**Which of the crystals of four elements has the wanted effective electron mass**

Which of 10 crystals of four elements gives an effective electron mass of 0.588 mₑ? We accept results within 0.020 mₑ. Calculations use PBEsol in VASP 6.6.1, one candidate at a time.

The table below shows the minimum direct gap for each candidate. These values come from earlier calculations.

| candidate | minimum direct gap (eV) |
|---|---|
| SiGeSn2O8 (P2/m) | 1.4 |
| Cs2AgBiCl6 (Fm-3m) | 2.7 |
| MgZnAl4S8 (F-43m) | 2.4 |
| CaZrGa2O6 (R32) | 3.5 |
| LuYSc2O6 (Imm2) | 3.3 |
| MgZn2CdO4 (Amm2) | 0.7 |
| AlGa3Ag4Se8 (C2) | 0.4 |
| Ag6AsPS6 (R3) | 1.5 |
| ScGa4InN6 (P3m1) | 1.0 |
| LuYAl2O6 (P2_1/c) | 2.8 |

We pick candidates using earlier results for crystals of four elements. In that group, minimum direct gaps and effective electron masses mostly rise together.

For AlGa3Ag4Se8, the first candidate, we get 0.062 mₑ.

Below target. The next choice is LuYAl2O6, with a larger minimum direct gap of 2.8 eV. Its result is 0.379 mₑ.

Too low. We move to a larger minimum direct gap and try CaZrGa2O6 (3.5 eV). The result is 0.814 mₑ.

The last two results suggest, by a straight line, a minimum direct gap of about 3.1 eV. Among those left, LuYSc2O6 is nearest with 3.3 eV. It yields 0.576 mₑ.

This is the crystal the search was after. It took four runs to find it.